Task: among 12 crystals of space group Imma, find one with a density of 4.83 g/cm³, within 0.20 g/cm³. Each candidate is calculated separately with PBEsol in Quantum ESPRESSO. Below, the known mean atomic mass of each candidate is listed:

```
candidate,mean atomic mass (u)
K2Li2SeS,33.9
Nb2CN,53.0
ZrSi2N4,29.1
BaSnO3,60.8
ScGaN2,35.7
MgZnGeS4,41.5
CdPb3Te4,155.6
Si2C3,18.4
HfNbN2,74.9
YAlO3,32.8
MgZnGeO4,32.3
LaGaO3,51.3
```

In earlier results for crystals of space group Imma, crystals with a higher mean atomic mass mostly show a higher density. That is the rule used here to select candidates.

First, BaSnO3 is calculated, giving 7.17 g/cm³. Too high. A lower mean atomic mass is needed, so ZrSi2N4 (29.1 u) is next, giving 4.78 g/cm³. That is within the tolerance, so this crystal is the answer, found after two runs.